**Biaxial strain in the (110) plane as a means to set the volume per atom of Ga2BiAs (P-4m2)**

The aim here is to find the biaxial strain in the (110) plane that gives Ga2BiAs (P-4m2) a volume per atom of 27.24 Å³, within 0.03 Å³. All runs use AM05, in SIESTA 5.4.2. Values can be obtained at -2.25, -1.5, -0.75 and 0 %, but not in between.

At 0 %, the first run gives 27.72 Å³. The next run uses −0.75 % and gives 27.50 Å³. This choice follows from the last result, which was too high, and from the fact that stretching a crystal usually gives it more volume. By a linear estimate from the last two runs, the target lies at about −1.64 %. The next run is at −1.5 %, the closest setting. It gives 27.26 Å³. This is within the tolerance. The search ends here.